We looked for the thickness of a film with (110) faces at which PbS (rock salt) has an ionisation energy of 4.348 eV, to within 0.010 eV, using PBE in GPAW 26.7.0. Before these calculations, all structures had already been relaxed with PBEsol. Runs were only possible at 4.2, 8.3, 12.5 and 16.7 Å.

Starting at 4.2 Å, we obtained 4.635 eV. After the first run at the end of the range gave too high a value, the only settings left were on one side of it. We ran 8.3 Å next. The result was 4.437 eV. The last step went the right way but not far enough, so the next run was at 12.5 Å, further on. It gave 4.343 eV. With that, the target was met and the search was closed.